The question addressed here is what biaxial strain in the (111) plane gives AlCo (CsCl type) a density of 6.27 g/cm³, within 0.01 g/cm³. It is answered by a sequence of r2SCAN calculations in the unnamed plane-wave code. Calculations are available only at the following settings: 0, +0.75, +1.5 and +2.25 %.

A first calculation at 0 % returns 6.34 g/cm³.

So far the result is too high. It is known that stretching a crystal usually lowers its density. The search therefore moves to +0.75 %, which yields 6.27 g/cm³.

The deviation from the target is within the tolerance, and the search stops here.